### Finding the biaxial strain in the (100) plane that gives SrTaNO2 (I4/mcm) a target mean nearest-neighbour distance

For SrTaNO2 (I4/mcm), find the biaxial strain in the (100) plane that gives a mean nearest-neighbour distance of 2.175 Å, to within 0.002 Å. You compute each setting with PBEsol in VASP. You can run the calculation only at 0, +1.5, +3 and +4.5 %.

You start at 0 % and obtain 2.138 Å. The current value is too low. From physics we know that stretching a crystal usually moves its atoms apart, so +1.5 % is the sensible next choice. It yields 2.151 Å.

A linear estimate from the last two runs points to about +4.3 %. You take the closest setting, +4.5 %, and get 2.176 Å. That meets the target within the tolerance. The search ends here, after three runs.